# Selecting from crystals of two elements by maximum zone-centre phonon frequency without LO shift

Exercise: which of 14 crystals of two elements has a maximum zone-centre phonon frequency without LO shift of 210.8 cm⁻¹, within 20.0 cm⁻¹? The maximum zone-centre phonon frequency without LO shift is calculated one candidate at a time with WC in SIESTA.

For each candidate, the volume per atom from earlier calculations is:

<table>
<tr><th>candidate</th><th>volume per atom (Å³)</th></tr>
<tr><td>TiO2 (rutile)</td><td>10.393</td></tr>
<tr><td>MgSi2 (CdI2 type)</td><td>19.383</td></tr>
<tr><td>BaSi2 (CdI2 type)</td><td>24.931</td></tr>
<tr><td>NiMo (P2/m)</td><td>12.986</td></tr>
<tr><td>PtTe (P4_2/mmc)</td><td>26.476</td></tr>
<tr><td>WSi2 (I4/mmm)</td><td>13.485</td></tr>
<tr><td>Cu3Se2 (P4mm)</td><td>16.294</td></tr>
<tr><td>NbSi (Cmmm)</td><td>15.591</td></tr>
<tr><td>LiCd (Fd-3m)</td><td>17.812</td></tr>
<tr><td>SiC (P3m1)</td><td>10.495</td></tr>
<tr><td>InN (zinc blende)</td><td>15.890</td></tr>
<tr><td>AlRu (CsCl type)</td><td>13.315</td></tr>
<tr><td>NiAu3 (Cu3Au type)</td><td>15.543</td></tr>
<tr><td>InTe (Pnnm)</td><td>29.479</td></tr>
</table>

Among crystals of two elements, a larger volume per atom mostly goes with a lower maximum zone-centre phonon frequency without LO shift, according to earlier results. The search uses this rule.

Start with InTe. The result is 171.4 cm⁻¹. The result falls short of the target. We therefore choose PtTe, whose volume per atom is smaller (26.476 Å³), and obtain 225.1 cm⁻¹. This crystal is the one sought, and the search ends.